Which of 14 crystals that contain zirconium has a longitudinal speed of sound of 7.393 km/s, within 0.080 km/s? To answer this, we calculate the longitudinal speed of sound of one candidate after another with PET-MAD-S 1.6 in UPET.

The mean atomic mass of each candidate is already known and is listed below.

\begin{tabular}{lrr}
\hline
candidate & structure & mean atomic mass (u) \\
\hline
ZrHf2W3N6 & P3 & 90.3 \\
ZrHf2TiN4 & I-4m2 & 69.0 \\
Zr2HfTiSi4 & Pm & 65.1 \\
ZrMoCN & R3m & 53.3 \\
Zr2SiN4 & I-42d & 38.1 \\
ZrSiO & P4/nmm & 45.1 \\
ZrHf3N4 & R-3m & 85.3 \\
Zr5SiN6 & C2/m & 47.4 \\
ZrNbGe4 & F222 & 79.1 \\
ZrNbN2 & Fd-3m & 53.0 \\
ZrTi2WSi8 & Amm2 & 49.6 \\
ZrGe & rock salt & 81.9 \\
Zr5CN4 & R-3m & 52.4 \\
Zr3HfCN3 & R3m & 63.3 \\
\hline
\end{tabular}

Earlier results for crystals that contain zirconium show that those with a higher mean atomic mass mostly have a lower longitudinal speed of sound. This guides the choice of the next candidate.

We begin with ZrGe, for which the calculation gives 4.900 km/s.

The value lies below the target, which points to a crystal with a lower mean atomic mass. For Zr2SiN4, with 38.1 u, the result is 7.643 km/s.

Assuming a straight-line relation between the last two results, we arrive at a mean atomic mass of about 42.1 u. Taking ZrSiO, at 45.1 u the nearest remaining, we find 7.549 km/s.

Joining the last two results by a straight line, we expect the target at a mean atomic mass of roughly 56.7 u. Among the candidates left, ZrMoCN (53.3 u) is nearest, and its result is 7.373 km/s.

The value is within the tolerance of the target, and this crystal is the one sought.